Selecting from crystals of space group P6_3mc by minimum direct gap

The aim is to find, among 10 crystals of space group P6_3mc, a crystal whose minimum direct gap is 1.053 eV to within 0.100 eV. Candidates are calculated one after another using PBE in Quantum ESPRESSO.

For each candidate, the formation energy has already been calculated. These values are as follows.

<table>
<tr><th>candidate</th><th>formation energy (eV/atom)</th></tr>
<tr><td>Sc3GaN4</td><td>-1.38</td></tr>
<tr><td>HfSiO4</td><td>-3.04</td></tr>
<tr><td>BaIn2SbP</td><td>-0.52</td></tr>
<tr><td>Mg2HgS3</td><td>-0.98</td></tr>
<tr><td>GaAl3N4</td><td>-1.15</td></tr>
<tr><td>ZnCd2Te3</td><td>-0.43</td></tr>
<tr><td>Mg2Ge3O8</td><td>-1.94</td></tr>
<tr><td>Ba3BPO7</td><td>-2.81</td></tr>
<tr><td>SiSnC2</td><td>0.41</td></tr>
<tr><td>MgBeSe2</td><td>-0.92</td></tr>
</table>

Among crystals of space group P6_3mc, a higher formation energy has in earlier results mostly gone together with a smaller minimum direct gap. The search makes use of this tendency.

Ba3BPO7 is calculated first. Its minimum direct gap is 3.446 eV. The result is too high, so a crystal with a higher formation energy is taken next: Mg2HgS3, with a formation energy of -0.98 eV/atom. It gives 1.073 eV. This is the crystal that was sought, and the search ends here.